# A crystal with the wanted transverse speed of sound among crystals that contain iodine

We looked for a crystal with a transverse speed of sound of 1.249 km/s, give or take 0.020 km/s, among 9 crystals that contain iodine. Candidates were calculated one by one with PET-OMAD-S in UPET. Earlier calculations have already provided the volume per atom for all candidates. They are:

| candidate | structure | volume per atom (Å³) |
|---|---|---|
| SrIF | P4/nmm | 26.3 |
| CsRbAg4I6 | Amm2 | 38.1 |
| K2ICl | P4/mmm | 37.4 |
| Na3As2PI2 | Fmm2 | 32.2 |
| RbIO3 | R3m | 17.8 |
| Cs4IBr3 | Im-3m | 40.2 |
| Rb2IBrO6 | R3m | 18.1 |
| CsCdIBr2 | P4/mmm | 35.6 |
| Rb3LiI4 | Pm-3m | 44.4 |

Since earlier results for crystals that contain iodine show a larger volume per atom mostly going with a lower transverse speed of sound, the search follows that pattern when choosing candidates.

A first calculation for Na3As2PI2 gives a transverse speed of sound of 1.483 km/s. That is too high, so next comes a crystal with a larger volume per atom: Cs4IBr3, at 40.2 Å³. It gives 1.346 km/s. The result is above the target, so the next candidate should have a larger volume per atom. Rb3LiI4, with 44.4 Å³, comes out at 1.263 km/s. This crystal is the one we were after, and the search ends.